Target mean nearest-neighbour distance for ThSbTe (P4/nmm): search over biaxial strain in the (001) plane

For ThSbTe (P4/nmm), the biaxial strain in the (001) plane giving a mean nearest-neighbour distance of 3.2457 Å within 0.0020 Å is located by calculations with MACE-MPA-0 in MACE. Runs can be performed at 0, +0.5, +1 and +1.5 %, and at no other setting.

The search starts at 0 %, with a result of 3.2189 Å. It is known that stretching a crystal usually moves its atoms apart. As the value was too low, the search moved to +0.5 %, and the result was 3.2320 Å. The linear estimate from the last two runs is about +1.02 %. The run is made at +1 %, the nearest available setting, and gives 3.2453 Å. This is within the tolerance, and the search was stopped after three runs.